Finding the share of S replaced by Te that gives NbAg3S4 (P-43m) the wanted density

We want to find the share of S replaced by Te at which NbAg3S4 (P-43m) has a density of 4.355 g/cm³, give or take 0.070 g/cm³. To find it, we run PBEsol in VASP. The set of possible runs is limited to 0, 25, 50 and 75 %.

We start at 75 % and get 5.842 g/cm³.

So the opening run was at the edge of the range, and it gave too high a value. There is no room to go further out, which means every remaining candidate is on one side. We take 50 % next and get 5.402 g/cm³.

That went the right way without reaching the target. Going further, to 25 %, gives 4.937 g/cm³.

The last step helped but didn't get us there, so we push on to 0 %, which gives 4.343 g/cm³.

This result is within the tolerance, which ends the search.